The density of AlGa3SbAs3 (Cm) should come to 5.003 g/cm³, within 0.004 g/cm³. The question is which strain along [001] under uniaxial stress achieves this. Runs with PBEsol in VASP are used to find out. Only -1.6, -0.8, 0, +0.8 and +1.6 % can be used. Other settings are not available for runs.

The first run is at +1.6 %. It gives 4.963 g/cm³. The value so far is too low. It is known that stretching a crystal usually lowers its density. The next setting is therefore +0.8 %. It gives 4.984 g/cm³. A straight line through the last two runs reaches the target at about +0.08 %. The nearest available setting is 0 %. It gives 5.005 g/cm³. The result meets the target of 5.003 g/cm³ within the tolerance. The search stops after three runs.

The table lists all runs described above. They appear in the order they were made.

| strain (%) | density (g/cm³) |
|---|---|
| 1.6 | 4.963 |
| 0.8 | 4.984 |
| 0 | 5.005 |